For Sc2GaN3 (P-3m1), the biaxial strain in the (0001) plane is sought at which the minimum optical phonon frequency equals 117.1 cm⁻¹ within a tolerance of 0.5 cm⁻¹. The calculations are done with PBEsol in Quantum ESPRESSO 7.5. A run may be performed at each of the settings -1, -0.5, 0, +0.5 and +1 %, but at no other setting.

At 0 %, the first calculation yields 119.3 cm⁻¹. The value is too high, but the direction in which to move is not yet known. A second run is therefore made at -1 %, giving 123.8 cm⁻¹.

A straight line through the last two runs reaches the target at about +0.49 %. The nearest available setting is +0.5 %, which gives 117.0 cm⁻¹. This result is acceptable within the tolerance, which ends the search.